Finding the pressure at which HfTa3O8 (R-3) has the desired density

For HfTa3O8 (R-3), the pressure is sought at which the density equals 10.55 g/cm³ to within 0.01 g/cm³. The calculations use SevenNet-0 in SevenNet. Only the settings 0, 1.5, 3 and 4.5 GPa are available for runs.

The search begins at 1.5 GPa, with a result of 10.49 g/cm³. It is known that pressure raises the density. With the current value too low, this points to 4.5 GPa as the next setting, which gives 10.62 g/cm³.

Drawing a straight line through the last two results places the target at about 2.9 GPa. The run is made at 3 GPa, the nearest setting, and gives 10.55 g/cm³. This agrees with the target of 10.55 g/cm³ within the tolerance. The search stops.